The target is a volume per atom of 12.759 Å³ for YNbO4 (Cmmm), with a tolerance of 0.030 Å³. Runs with PET-OMAD-S in UPET 0.3.1 are made at different values of the pressure until it is met. Calculations are available only at 0, 2.5, 5 and 7.5 GPa.

At 0 GPa, the first calculation gives 13.106 Å³. So far the value is too high. The relevant fact is that pressure lowers the volume per atom. Accordingly, 5 GPa is tried next. Its result is 12.742 Å³. This lies within the tolerance of the target, and the search ends.